This search goes through 11 crystals that contain niobium one at a time, calculating the transverse speed of sound with PET-OMat-S in UPET, until one reaches 3.1 km/s within 0.1 km/s. The table gives the volume per atom of each candidate, taken from earlier calculations.

```
candidate     structure  volume per atom (Å³)
TiNbCr2N2          P4mm                 10.94
Ti3NbMn4           C2/m                 13.57
NbCr2Al2MoC2       P3m1                 12.72
NbAlCN           P4/mmm                 10.42
Ti2NbVCr2N6        P3m1                  9.43
Ta2Nb2CrWN6         P-6                 11.11
Nb2Mo2SeS5           Pm                 17.82
HfTiNb2C4           R3m                 11.39
TiNb3N4            Pmm2                 10.63
NbV2WSi8           Pmmm                 13.58
Nb2CoNi2Si4        P3m1                 14.71
```

The choice is guided by earlier results for crystals that contain niobium: in these, a larger volume per atom usually comes with a lower transverse speed of sound.

The first candidate is Nb2CoNi2Si4, with a transverse speed of sound of 2.9 km/s. The result is below the target, so we moved to Ti3NbMn4, whose volume per atom is smaller at 13.57 Å³. It gives 3.0 km/s. So this is the one, and the search is complete after two runs.